Calculations with SevenNet-l3i5 in SevenNet are used to identify which of 12 crystals that contain oxygen has an elastic constant C11 of 270.9 GPa, within 7.0 GPa. The candidates are treated one at a time.

The formation energy of each candidate is known from earlier calculations and is listed below.

```
candidate           formation energy (eV/atom)
NaLiO2 (P3m1)                           −1.162
Sr3LiSbO6 (R-3c)                        −2.402
ScInCdO4 (R3m)                          −2.059
SrZrAl2O6 (P4/mmm)                      −2.900
CaSc2ZrO6 (R3)                          −3.375
AlInCdO4 (R3m)                          −1.878
GdInO3 (P-3m1)                          −2.401
InCu3O2 (R-3m)                          −0.477
MgSnO3 (R32)                            −2.063
Mg3ScGaO6 (R3m)                         −2.669
CuO (rock salt)                         −0.420
ZnGa2O4 (spinel)                        −1.777
```

Within crystals that contain oxygen, earlier results show a lower elastic constant C11 mostly accompanying a higher formation energy, which guides the selection.

Starting with ZnGa2O4, the calculation gives an elastic constant C11 of 227.0 GPa.

As the value falls short of the target, the next candidate is chosen with a lower formation energy. This is GdInO3 (−2.401 eV/atom), which yields 178.4 GPa.

The result for GdInO3 does not follow the rule of thumb, as it moved away from the target. The formation energy is therefore not all that matters, and the search is continued. With the value too low, CaSc2ZrO6 is chosen next for its lower formation energy of −3.375 eV/atom. Its result is 266.6 GPa.

This crystal is therefore the one sought, and the search ends.